Biaxial strain in the (111) plane needed for a target mean nearest-neighbour distance of BP (zinc blende)

Aim: find the biaxial strain in the (111) plane at which the mean nearest-neighbour distance of BP (zinc blende) reaches 1.9179 Å, within 0.0030 Å. Calculations with r2SCAN in GPAW 26.7.0 answer this. The choice of setting is limited to -4.5, -3, -1.5 and 0 %.

Start at -1.5 %. The run gives 1.9420 Å. The value is too high. We know that stretching a crystal usually moves its atoms apart. So we move to -3 %. The result is 1.9197 Å. The result is close enough to the target. No further run is needed.